# Finding the pressure for a target c-axis Drude plasma energy in Al3Pt2 (P-3m1)

This search concerns Al3Pt2 (P-3m1) and its c-axis Drude plasma energy. The target is 4.491 eV, with a tolerance of 0.010 eV. The setting to vary is the pressure, and the runs use PBEsol in the unnamed code. The only settings that can be computed are 0, 5, 10 and 20 GPa.

We begin with a run at 0 GPa. This gives 4.284 eV. The first run was made at a setting at one end of the range, and its value was too low, so only settings on one side remain. The next run therefore uses 10 GPa, which gives 4.394 eV. By a linear estimate, the target lies at about 18.8 GPa. We take the nearest available setting, 20 GPa. The result is 4.489 eV. The result falls inside the tolerance. The search is complete.